Finding the pressure that gives Mg3ZnCd4Te8 (I-4m2) the wanted density

This section looks for the pressure that brings the density of Mg3ZnCd4Te8 (I-4m2) to 5.17 g/cm³ within 0.01 g/cm³. Each run is a PBEsol calculation in VASP 6.6.1. Calculations are limited to this set: 0, 0.5, 1 and 1.5 GPa.

At 0 GPa, our first calculation gives 5.05 g/cm³.

It helps to remember that pressure raises the density. Our value is too low, so 1 GPa is the next setting on the right side, and it gives 5.17 g/cm³. This value is close enough to the target, and we stop after two runs.